**Selecting among crystals that contain iron by mean nearest-neighbour distance**

The task is to find, among 17 crystals that contain iron, a crystal whose mean nearest-neighbour distance is 2.66 Å within 0.03 Å. Each candidate is calculated in turn with PET-OMat-S, using UPET. The following table gives the known mean atomic mass for every candidate.

| candidate | mean atomic mass (u) |
|---|---|
| Fe2SbAsS2 (P2_1) | 62.1 |
| AlFe6Si (R-3m) | 48.8 |
| FePO4 (P6_422) | 25.1 |
| Fe5CoSe6 (P-3m1) | 67.7 |
| BaFe2PbO6 (P4/mmm) | 55.2 |
| Zr2InFeCo (Cmmm) | 82.4 |
| FePdPt2 (Pmmm) | 138.1 |
| MnFe3Ni2Pd2 (P4mm) | 69.1 |
| Fe5Co2 (C2/m) | 56.7 |
| Fe3Co4Ni2Ge3 (P-3m1) | 61.5 |
| FeNi2Ir (P-3m1) | 91.4 |
| Fe2PdPt (I4/mmm) | 103.3 |
| MnFe2Pt5 (I4/mmm) | 142.8 |
| TiFeB2 (Pmn2_1) | 31.3 |
| HfMn3Fe3SiGe5 (P2) | 69.4 |
| Fe3Co3Ni2 (P2/m) | 57.7 |
| TaV4FeO12 (Cmmm) | 35.1 |

The choice of candidate rests on a trend from earlier results for crystals that contain iron. Those with a higher mean atomic mass mostly show a larger mean nearest-neighbour distance.

The calculation for HfMn3Fe3SiGe5, the first candidate, gives 2.51 Å. This is too low, so the next candidate has a higher mean atomic mass: Zr2InFeCo, at 82.4 u. It gives 2.60 Å. Joining the last two results by a straight line gives a mean atomic mass of about 91.1 u. Among those left, FeNi2Ir, at 91.4 u, is nearest. Its result is 2.53 Å. The rule of thumb fails for FeNi2Ir, whose result moved away from the target. The mean atomic mass is therefore not the only thing that counts. As the value falls short of the target, the next candidate is chosen with a higher mean atomic mass. This is Fe2PdPt (103.3 u), which yields 2.69 Å. That meets the tolerance. The search ends here after four runs.